Which of these 12 crystals of space group Cm has an effective hole mass of 0.479 mₑ, within 0.030 mₑ? We find out by calculating one candidate after another with LDA in CP2K 2026.2. For every candidate, the minimum direct gap is available from earlier calculations. They are listed below.

```
candidate   minimum direct gap (eV)
Al4GaBN6                        4.2
AlGa2InSe6                      1.0
AlGa3P4                         1.4
Mg4Pb4SeS7                      1.5
ZnSnO2                          1.4
GaIn4BP6                        0.4
Al7As2P3N2                      0.9
In3Se2S                         0.3
Cd4Pb4SeS7                      1.5
Al2InSb2As                      0.7
Cd3SeS2                         0.7
Mg3ZnSe4                        1.9
```

The choice is guided by earlier results for crystals of space group Cm, in which a larger minimum direct gap mostly meant a larger effective hole mass.

We start with AlGa2InSe6, which gives 0.800 mₑ. The result is above the target, so we move to a smaller minimum direct gap. In3Se2S has 0.3 eV and gives 0.112 mₑ. Too low, so we go to a larger minimum direct gap: Al7As2P3N2 (0.9 eV), which gives 0.473 mₑ. That fits, so the search stops with this crystal after three runs.